### Finding the biaxial strain in the (111) plane that gives Nb3Sb (Pm-3n) a chosen density

I tried to determine the biaxial strain in the (111) plane at which Nb3Sb (Pm-3n) reaches a density of 9.21 g/cm³, allowing a deviation of 0.02 g/cm³. All runs were done with r2SCAN in the unnamed code. My calculations are limited to the settings -2, -1, 0, +1 and +2 %.

At 0 %, where I began, the value came out as 9.03 g/cm³. Because stretching a crystal usually lowers its density, and my value was too low, I tried −2 % next and obtained 9.22 g/cm³.

Because this result is within the tolerance of the target, I did not need any further runs. If I interpolate between the runs, exactly 9.21 g/cm³ would be reached at about −1.89 %.